Which of 10 crystals that contain bismuth has a band gap of 1.6 eV, within 0.1 eV? The band gap is calculated with r2SCAN in VASP, one candidate at a time. The candidates and their known mean atomic mass are as follows:

| candidate | mean atomic mass (u) |
|---|---|
| Na3BiO4 (P2/c) | 43 |
| Rb3Bi (P6_3/mmc) | 116 |
| ScBiO3 (cubic perovskite) | 60 |
| Bi2SbSe3 (P-3m1) | 129 |
| Bi7Sb (R3m) | 198 |
| Sc2NbPb4BiO12 (Pmm2) | 71 |
| SrBiO3 (C2/m) | 69 |
| LiWBiO6 (Imma) | 55 |
| SrBiO3 (P2_1/c) | 69 |
| BaBiO3 (P2_1/c) | 79 |

Earlier results for crystals that contain bismuth show that those with a higher mean atomic mass mostly have lower values of band gap. This guides the choice.

1. The first result, for SrBiO3 (C2/m), is 0.6 eV.
2. The value is too low, so Na3BiO4 is tried next for its lower mean atomic mass of 43 u. It gives 1.6 eV.

Being close enough to 1.6 eV, this crystal ends the search.